**Searching among crystals of two elements for a given Debye temperature**

Which of 16 crystals of two elements has a Debye temperature of 234.3 K, within 20.0 K? To find out, the Debye temperature is calculated with PET-MAD-S 1.6 in UPET 0.3.1 for one candidate at a time. Each candidate's mean atomic mass is known beforehand and appears in the table below.

| candidate | structure | mean atomic mass (u) |
|---|---|---|
| NiSi2 | fluorite | 38.3 |
| W2Mo5 | R-3m | 121.1 |
| HfC | NiAs type | 95.3 |
| Ge3Sn2 | Cm | 91.1 |
| SnS2 | Fd-3m | 60.9 |
| W6Mo | C2/m | 171.3 |
| Na3Sb | I4/mmm | 47.7 |
| NaPb3 | Cu3Au type | 161.1 |
| CdTe | NiAs type | 120.0 |
| GeSn | zinc blende | 95.7 |
| Mo4C3 | Cmmm | 60.0 |
| AlF3 | ReO3 type | 21.0 |
| CaO | rock salt | 28.0 |
| NbP | WC type | 61.9 |
| NbW3 | P4/mmm | 161.1 |
| TiMo3 | Cmmm | 83.9 |

Earlier results for crystals of two elements show that those with a higher mean atomic mass mostly have a lower Debye temperature. This trend guides the choice of candidates. The first candidate is NiSi2, whose Debye temperature comes out at 589.8 K. Being too high, the value points to a higher mean atomic mass. Accordingly, CdTe (120.0 u) is calculated next, giving 90.7 K. A straight line through the last two results puts the target at a mean atomic mass of about 96.5 u. Of the crystals left, GeSn comes nearest, at 95.7 u, and gives 210.0 K. According to a straight line through the two most recent results, the target corresponds to a mean atomic mass of about 90.8 u. Of the crystals not yet calculated, Ge3Sn2, with 91.1 u, lies nearest, and it gives 248.5 K. That matches the target of 234.3 K within the tolerance, so this is the crystal that was looked for.